We search among 11 crystals of four elements for a crystal with a mean nearest-neighbour distance of 2.510 Å, within 0.020 Å. We calculate the mean nearest-neighbour distance for one candidate at a time with LDA in VASP.

We list the known mean atomic mass of the candidates below.

```
candidate     structure  mean atomic mass (u)
Ag4HgRh2Si          R3m                108.25
NaNi2Au2P4        P-3m1                 73.13
InCuAgSn           P3m1                101.24
Zn4SiGe3N8           P1                 38.72
Mg3Zn5Te2Se6         P1                 70.55
SrVSeO2          P4/mmm                 49.91
AlGa2InP4          Amm2                 50.64
MnAlBi2O6        P4/mmm                 59.59
NaVSeS            P-6m2                 46.24
LiBe2SiGe        P4/nmm                 25.14
MnFeCo3Pd3         Pmmm                 75.86
```

We select candidates using earlier results for crystals of four elements, in which a higher mean atomic mass mostly accompanies a larger mean nearest-neighbour distance.

1. LiBe2SiGe comes first, with a calculated mean nearest-neighbour distance of 2.343 Å.
2. The result lies below the target, which points to NaVSeS with its higher mean atomic mass of 46.24 u. It yields 2.496 Å.

The value matches the target of 2.510 Å within the tolerance, so this crystal ends the search after two runs.